# Tuning the electron affinity of SiGe (P-3m1) by thickness of a hydrogen-capped film with (11-20) faces

At what thickness of a hydrogen-capped film with (11-20) faces is the electron affinity of SiGe (P-3m1) equal to 3.331 eV, within 0.020 eV? PBE calculations in GPAW give the answer. The search is limited to 5.9, 7.9, 9.9 and 11.9 Å, as runs at other settings are not possible.

A run at 9.9 Å yields 3.467 eV. That is too high, and one run does not show which way to go. A second run at 5.9 Å gives 3.152 eV. The target sits between the runs at 5.9 Å and 9.9 Å, so the next run is at 7.9 Å, with 3.334 eV. The target is met at 7.9 Å, with 3.334 eV.

Below are the runs in sequence, as described above.

```
thickness (Å)  electron affinity (eV)
9.9                             3.467
5.9                             3.152
7.9                             3.334
```